Finding the strain along [001] under uniaxial stress that gives NbC (rock salt) the right Fermi velocity

The aim here is to find the strain along [001] under uniaxial stress at which the Fermi velocity of NbC (rock salt) reaches 8.469 ×10⁵ m/s, within 0.006 ×10⁵ m/s. Calculations with r2SCAN in the unnamed plane-wave code provide the answer. Because runs can only be performed at -0.75, 0, +0.75 and +1.5 %, the question comes down to choosing among these settings.

Starting at +1.5 %, the calculation returns 8.346 ×10⁵ m/s. The search began at the edge of the range, where the result turned out too low. That narrowed the options to settings on one side only, and the following run, with 0 %, gives 8.445 ×10⁵ m/s. The direction was right and the distance too short. Going on to −0.75 % gives 8.470 ×10⁵ m/s. That falls inside the tolerance, which brings the search to a close. An interpolation between the runs puts the point of exactly 8.469 ×10⁵ m/s at roughly −0.720 %.